**The pressure at which ZnH6C2 (P2_1/c) reaches a given minimum direct gap**

The question here is what pressure brings the minimum direct gap of ZnH6C2 (P2_1/c) to 5.663 eV, within 0.003 eV. Runs with HSE06+D3 in VASP 6.6.1 are used to find it. Within this data set, results can only be looked up at 0, 1, 2 and 3 GPa.

The first setting tried is 0 GPa, and the result is 5.672 eV. The search started at one end of the available settings. That first value is too high, so the remaining candidates all lie on one side, and 2 GPa comes next. Its result is 5.556 eV.

One of the runs at 0 GPa and 2 GPa is above the target and the other below, so 1 GPa is tried next. It gives 5.664 eV. That lies close enough to the target of 5.663 eV, so no further runs are needed.